The question is at what share of Si replaced by Sn the lattice parameter c of GeSiC2 (P-4m2) reaches 9.725 Å, to within 0.040 Å. It is answered by calculations with PET-OMat-S in UPET. For reference, the available settings are 0, 25, 50, 75 and 100 %, and no others.

A first calculation at 50 % comes out at 9.279 Å. That is too low, and one run does not show which way to go, so a second run is made at 100 %. It gives 9.717 Å. Inside the tolerance, so no further runs are needed. Two runs in all.